For AlInBiAs (Pmm2), we search for the biaxial strain in the (100) plane that brings the volume per atom to 29.0 Å³. A result within 0.1 Å³ counts as a match. The method is PBEsol+D3, and the program is SIESTA 5.4.2. Only the following settings are possible for the runs: -3, -2, -1 and 0 %.

The first result, at -3 %, is 28.7 Å³.

The result was too low, so the setting had to change. From physics, stretching a crystal usually gives it more volume. This points to -1 %, which gave 29.3 Å³.

A linear estimate from the last two runs gives about -2.0 %. The closest setting we have is -2 %. The run there gives 29.0 Å³.

With -2 % we get 29.0 Å³, which meets the target. The search is finished after three runs.